For Cd6TeSe2S3 (Cm), the biaxial strain in the (001) plane is sought at which the density equals 5.12 g/cm³ within a tolerance of 0.01 g/cm³. The density is calculated with PBE using the unnamed plane-wave code. Calculations are available only at -1, -0.5, 0, +0.5 and +1 %.

At 0 %, the starting point, the calculation gives 5.07 g/cm³.

Stretching a crystal usually lowers its density, as is known. As the value so far is too low, the search continues with -1 %, which produces 5.12 g/cm³. This satisfies the tolerance. The search therefore ends, having required two runs in total.